### Share of C replaced by N needed for a given density in HfC (rock salt)

Which share of C replaced by N gives HfC (rock salt) a density of 13.208 g/cm³, within 0.060 g/cm³? Runs with LDA in Quantum ESPRESSO settle it. Calculations can be done at 0, 25, 50, 75 and 100 % and at no other setting.

A run at 25 % yields 13.470 g/cm³. That is too high, and one run does not show which way to go. A second run at 0 % gives 13.200 g/cm³. Close enough to the target. Search finished after two runs. An interpolation between the runs gives about 0.7 % for exactly 13.208 g/cm³.